Goal: a band gap of 1.787 eV for MgSiAs2 (I-42d), within 0.005 eV, by varying the pressure. All runs use HSE06 in the unnamed plane-wave code. Crystal structures come from a prior relaxation with r2SCAN. The available settings are 0, 0.5, 1 and 2 GPa. Runs at other settings are not possible.

The first run, at 1 GPa, gives 1.768 eV. The value is too low. With only one run the direction is unknown, so the next run probes 0.5 GPa and gives 1.790 eV. This is within the tolerance, so the search ends. Interpolation between the runs puts an exact 1.787 eV at about 0.568 GPa.